**BP (zinc blende): finding the right share of B replaced by Ga for a target Debye temperature**

What share of B replaced by Ga puts the Debye temperature of BP (zinc blende) at 431.50 K? Within 30.00 K is good enough. We try settings one by one with PBEsol in VASP 6.6.1. The choices are 0, 25, 50, 75 and 100 %. Those are the only settings we can run.

The first run is at 25 %, and it gives 783.92 K. We're above the target. Which way to move? One run can't say. So we try 0 %, and get 1066.00 K. A linear estimate from the last two runs says about 56 %. Closest available is 50 %. It gives 619.08 K. Draw a straight line through the last two runs. It hits the target at about 71 %. The nearest setting we can use is 75 %. There we get 507.08 K. The straight line through the last two results reaches the target near 92 %. So next is 100 %, the closest we have. That gives 435.56 K. This one is within the tolerance. So we are finished. It took five runs.